Of 10 crystals with the Heusler structure, which reaches a maximum zone-centre phonon frequency without LO shift of 233 cm⁻¹, within 8 cm⁻¹? Calculations with PBEsol in the unnamed plane-wave code answer this, one candidate at a time.

The volume per atom of each candidate, known from earlier calculations, is listed below.

\begin{tabular}{lr}
\hline
candidate & volume per atom (Å³) \\
\hline
Ac2ZnPb & 31.7 \\
Ac2ZnGe & 28.2 \\
LuMnRh2 & 15.7 \\
TiAl2Pt & 14.8 \\
Ti2NbPt & 15.5 \\
AlRu2Mo & 13.9 \\
Ac2ZnSn & 30.8 \\
MnInNi2 & 13.2 \\
FeCo2Pb & 13.6 \\
NbWMo2 & 15.9 \\
\hline
\end{tabular}

The choice is guided by earlier results for crystals with the Heusler structure: a larger volume per atom usually comes with a lower maximum zone-centre phonon frequency without LO shift. First candidate: LuMnRh2. Its maximum zone-centre phonon frequency without LO shift comes out as 186 cm⁻¹. The value lies below the target, so MnInNi2 is chosen for its smaller volume per atom, 13.2 Å³. It yields 231 cm⁻¹. This meets the target within the tolerance, so the search ends here with this crystal.